At which biaxial strain in the (100) plane does the minimum direct gap of Ba2HfTiO6 (Amm2) come to 3.02 eV, give or take 0.04 eV? We answer this with WC runs in Quantum ESPRESSO. Before these calculations, all structures had been relaxed with PBEsol. The available settings are limited to -2.4, -1.2, 0, +1.2 and +2.4 %, and the answer must be sought among these.

We started at +1.2 % and got 3.21 eV. That is too high, and one run doesn't show which way to go, so we tried -1.2 % next. It gives 2.81 eV. Drawing a straight line through the last two points puts the target near +0.1 %. So next is 0 %: 3.03 eV. That is within the tolerance, so the search stops here after three runs.